The goal is a mean nearest-neighbour distance of 2.6268 Å for WSnTe4 (Imma), with a tolerance of 0.0100 Å, and the setting we vary is the share of Te replaced by Se. Each run is a PET-OMAD-S calculation in UPET. Runs exist for 0, 50, 75 and 100 %. Those are the only settings we can pick from.

We start at 75 % and get 2.5970 Å.

We're below the target, and from one run we can't see which way to go. The next run, at 50 %, gives 2.6307 Å. So the result falls within the tolerance, and the search is finished after two runs.